### Finding the strain along [110] under uniaxial stress at which SiO2 (rutile) has a desired density

This study addressed the strain along [110] under uniaxial stress required for a density of 4.094 g/cm³ in SiO2 (rutile), within 0.007 g/cm³. The density was calculated with CHGNet 0.3.0 using the chgnet package. Only the settings 0, +1.5, +3 and +4.5 % were available for the calculations.

The first run, at 0 %, gave 4.138 g/cm³. The result was too high, so the next setting was taken on the side indicated by the relation that stretching a crystal usually lowers its density. +3 % was then calculated, giving 4.037 g/cm³. A linear estimate based on the last two runs gave about +1.3 %, and the next calculation was made at the nearest setting, +1.5 %. It gave 4.090 g/cm³. The result was accordingly accepted as matching the target of 4.094 g/cm³, and the search was stopped.